# Reaching a target volume per atom in Ba2LaCu3O7 (Pmmm) by varying the pressure

Goal: a volume per atom of 12.82 Å³ for Ba2LaCu3O7 (Pmmm), within 0.05 Å³, by choosing the pressure. Method: PET-OMAD-S, run in UPET 0.3.1. Runs are available only at 0, 2.5, 5, 7.5 and 10 GPa.

We begin at 0 GPa. The result is 13.56 Å³.

So far the value is too high. We know that pressure lowers the volume per atom. The search therefore moves to 2.5 GPa. The result is 13.28 Å³.

Draw a straight line through the last two results. It meets the target near 6.6 GPa. We run the nearest setting, 7.5 GPa, and get 12.81 Å³.

This falls within the tolerance. No further runs are needed.